Finding a set maximum zone-centre phonon frequency without LO shift among crystals of space group P-3m1 that contain ruthenium

The question is which of 9 crystals of space group P-3m1 that contain ruthenium reaches a maximum zone-centre phonon frequency without LO shift of 193 cm⁻¹, within 8 cm⁻¹. Each candidate is calculated in turn, with MACE-MPA-0 in MACE. The candidates and their mean nearest-neighbour distance, as known from earlier calculations, are as follows.

```
candidate,mean nearest-neighbour distance (Å)
Zr3HfRu2N6,2.227
Hf4Ru2BN,2.404
Al3Ru2,2.517
TaNb2Ru9,2.768
TiAl2Ru3,2.597
Ba3ZrRu2O9,2.204
Ni2Ru3,2.437
Nb2RuN3,2.181
NiCu3Ru2,2.565
```

Earlier data on crystals of space group P-3m1 that contain ruthenium: mean nearest-neighbour distance and maximum zone-centre phonon frequency without LO shift mostly move in opposite directions. So a larger mean nearest-neighbour distance points to a lower maximum zone-centre phonon frequency without LO shift. This guides the selection.

Al3Ru2 is calculated first. The maximum zone-centre phonon frequency without LO shift is 342 cm⁻¹. The last result is too high, so the search moves to a larger mean nearest-neighbour distance. TaNb2Ru9 (2.768 Å) gives 189 cm⁻¹. It meets the target of 193 cm⁻¹ within the tolerance. The search stops after two runs.